### Setting the volume per atom for a given pressure of C (diamond)

Sought is the volume per atom at which C (diamond) has a pressure of -0.2 GPa (within 1.0 GPa). Calculations with r2SCAN in VASP 6.6.1 are used for this. No settings other than 5.413, 5.415, 5.416, 5.536, 5.538, 5.584, 5.61, 5.666, 5.695, 5.866 and 5.899 Å³ are accessible for the runs.

At 5.899 Å³, a value of -17.6 GPa is found in the first run.

Because a smaller volume means a higher pressure, a value that is too low indicates on which side the next setting should lie. The setting 5.584 Å³ was taken and yielded 5.9 GPa.

The last two runs are joined by a straight line, which meets the target at about 5.666 Å³. The nearest setting, 5.666 Å³, gives -0.9 GPa.

The result lies close enough to the target, and no further runs are needed. In total, three runs were made.